Density of La2Sc2SiSn (I4mm) versus biaxial strain in the (001) plane: search for a target value

Target: a density of 5.35 g/cm³ for La2Sc2SiSn (I4mm), within 0.01 g/cm³. The biaxial strain in the (001) plane is varied, and each run is calculated with PBEsol in Quantum ESPRESSO. Calculations are available only at -0.5, 0, +0.5 and +1 %.

We start at 0 % and obtain 5.42 g/cm³. The value so far is too high. Since stretching a crystal usually lowers its density, the next setting is +0.5 %, which gives 5.38 g/cm³. Fitting a straight line to the last two runs puts the target near +0.88 %. At +1 %, the nearest available setting, the result is 5.35 g/cm³. This is within tolerance of the target, 5.35 g/cm³, and the search ends after three runs.

All runs described above, in the order performed:

```
strain (%)	density (g/cm³)
0	5.42
0.5	5.38
1	5.35
```